Tuning the volume per atom of Bi2Te3 (C2/m) by share of Bi replaced by Sb

At what share of Bi replaced by Sb is the volume per atom of Bi2Te3 (C2/m) equal to 32.052 Å³, within 0.100 Å³? We answer with PBE+D3(BJ) runs in VASP. The search is restricted to 0, 25, 50, 75 and 100 %, since no other settings can be run.

We begin at 0 % and obtain 34.066 Å³. Since the first run sat at the end of the range and came out too high, the search can move in one direction only. Step: 50 %, giving 33.071 Å³. Right direction, but not far enough. Going on to 100 % gives 32.062 Å³. This is within the tolerance, and the search stops here, after three runs.